**Determination of the biaxial strain in its plane at which SnSe2 (single layer) attains a prescribed ionisation energy**

The biaxial strain in its plane at which the ionisation energy of SnSe2 (single layer) reaches 5.988 eV, within 0.020 eV, is determined from calculations with PBEsol in GPAW 26.7.0. Runs can be carried out at 0, +1.5, +3 and +6 % and at no other settings.

At +3 %, a value of 6.245 eV is obtained. A second run is required because the first value lies above the target and a single point does not indicate the direction. At +1.5 %, 6.118 eV is obtained. A linear estimate from the last two runs places the target at about 0.0 %. The calculation is therefore performed at 0 %, the closest available setting, and yields 5.976 eV. The result therefore agrees with the target of 5.988 eV within the tolerance, so no further runs were made. In total, three runs were required.